For Sc3AlIn2N6 (P3m1), we seek the biaxial strain in the (0001) plane at which the band gap comes to 0.597 eV within 0.008 eV, using PBEsol calculations in ABINIT 10.8.3. Calculations are available only at -0.75, 0, +0.75 and +1.5 %, so the answer must be chosen from these settings.

At +1.5 %, the starting point, the result is 0.687 eV. The opening run, at the outermost setting, returned a value that is too high. The remaining candidates all lie on one side of it, so 0 % follows, with a result of 0.599 eV. This meets the target of 0.597 eV within the tolerance, and no further runs are needed.